The aim is to identify, from 12 crystals of four elements, a crystal whose volume per atom equals 9.75 Å³ with a tolerance of 0.70 Å³. Candidates are calculated one after another with PBEsol in VASP.

The candidates and their known values of the mean atomic mass are given in the following table.

| candidate | structure | mean atomic mass (u) |
|---|---|---|
| Mg2Zn5CdO8 | Cm | 38 |
| ZnCd2HgSe4 | Pm | 101 |
| YHf2TaO8 | I-4 | 63 |
| KBa4Sb3O | I4/mcm | 108 |
| YbGdAl2O6 | P-3m1 | 48 |
| Ni3Pt2MoSi6 | P4mm | 69 |
| Sc4NiPd3Sb4 | P-43m | 87 |
| NbV3C2N2 | Pmm2 | 37 |
| MgCd3Sn2O8 | Pm | 52 |
| CuIrSbAs | P3m1 | 113 |
| Co4PdPt2Ir | P2/c | 116 |
| TiTa2W2C5 | I4/mmm | 84 |

Previous results for crystals of four elements reveal a positive correlation: those with a higher mean atomic mass mostly exhibit a larger volume per atom. This informs the order of evaluation. We begin with Sc4NiPd3Sb4, for which the volume per atom is 20.19 Å³. The result is above the target, so MgCd3Sn2O8, with a lower mean atomic mass of 52 u, is calculated next and gives 12.26 Å³. From a linear estimate through the last two points, the target should lie at a mean atomic mass of approximately 41 u. We therefore calculate Mg2Zn5CdO8 (38 u), the nearest remaining candidate, obtaining 12.35 Å³. The calculation for Mg2Zn5CdO8 runs against the rule of thumb, moving away from the target, so the mean atomic mass cannot be the only guide. We continue with the remaining candidates. With the value too high, a lower mean atomic mass is sought, and NbV3C2N2 (37 u) is selected. It returns 9.28 Å³. As this matches the target within the tolerance, the crystal sought has been found and the search terminates.